The question is which of these 10 crystals that contain caesium has a band gap of 1.45 eV, within 0.10 eV. The band gap is calculated with PBE+D3(BJ) in SIESTA 5.4.2, one candidate at a time.

Earlier calculations give the formation energy for every candidate, listed below.

```
candidate,structure,formation energy (eV/atom)
Cs2CdCl3F,I4mm,-2.109
Cs2AgAuO2,Fmmm,-0.893
CsCl,rock salt,-2.373
CsSnI2Cl,Pmmm,-1.482
CsAsO2,Pbcm,-1.531
Cs2AgBiI4Br2,I4/mmm,-1.313
Cs2InAgCl6,Fm-3m,-1.683
CsHgSb,P6_3/mmc,-0.442
Cs4AgAu3O4,Fmm2,-0.897
Cs2CdCl4,I4/mmm,-1.969
```

Earlier results for crystals that contain caesium show that those with a higher formation energy mostly have a smaller band gap. That guides the choice of the next candidate. The first candidate is CsCl, with a band gap of 5.05 eV. That is too high, so the next pick has a higher formation energy: Cs4AgAu3O4, with -0.897 eV/atom. It gives 1.47 eV. That result is within the tolerance of the target, so this is the crystal the search was after.